Thickness of a film with (10-10) faces and the mean nearest-neighbour distance of AlN (wurtzite)

The question here is at which thickness of a film with (10-10) faces the mean nearest-neighbour distance of AlN (wurtzite) comes within 0.004 Å of 1.873 Å. I answered it with SevenNet-0 calculations in SevenNet. I can only run the calculation at the following settings: 5.4, 10.7, 16.1 and 21.4 Å.

A first calculation at 10.7 Å gives 1.846 Å. This is below the target. To learn which way to go, I made a second run at 16.1 Å and obtained 1.864 Å. That was the right direction, but not far enough. The next run, at 21.4 Å, gives 1.873 Å. With 1.873 Å at 21.4 Å, the target is met after three runs.